In this example we search among 11 crystals that contain magnesium. The goal is an elastic constant C12 of 55.7 GPa, within 5.0 GPa. We run PBEsol calculations in the unnamed code, one candidate after another.

The next table shows one known value per candidate. It is the mean nearest-neighbour distance, taken from earlier calculations.

| candidate | structure | mean nearest-neighbour distance (Å) |
|---|---|---|
| Mg5Te4S | I-4m2 | 2.69 |
| MgSnO3 | R32 | 2.05 |
| MgTiN2 | P3m1 | 2.02 |
| MgZn4O5 | I-4m2 | 1.97 |
| Mg2AsH | P4/mmm | 2.28 |
| La2MgSiO6 | R-3 | 1.95 |
| Mg6Se5S | P3m1 | 2.53 |
| MgZrN2 | P3m1 | 2.08 |
| SrMgSi | P-6m2 | 2.90 |
| Mg2Zn2CdSe5 | I-4m2 | 2.51 |
| CaMg2Bi2 | P-3m1 | 2.99 |

Earlier results for crystals that contain magnesium show a trend. Those with a larger mean nearest-neighbour distance mostly have a lower elastic constant C12. We use this to guide our choice.

First we calculate Mg5Te4S. The result is 26.2 GPa. The target is higher than this. We move to a crystal with a smaller mean nearest-neighbour distance. That is Mg2Zn2CdSe5, at 2.51 Å. The result is 29.4 GPa. This result is too low. So we pick a crystal with a smaller mean nearest-neighbour distance. We choose Mg2AsH, whose mean nearest-neighbour distance is 2.28 Å. It gives 45.0 GPa. By a straight line through the last two points, the target lies near 2.12 Å in mean nearest-neighbour distance. MgZrN2 (2.08 Å) is nearest and gives 123.3 GPa. After four runs, the search has not found the crystal it was looking for. The search rule and the results so far both point to a mean nearest-neighbour distance between 2.08 Å and 2.28 Å. We checked the remaining candidates against this range. None of them falls inside it. For comparison, the closest result was 45.0 GPa, for Mg2AsH.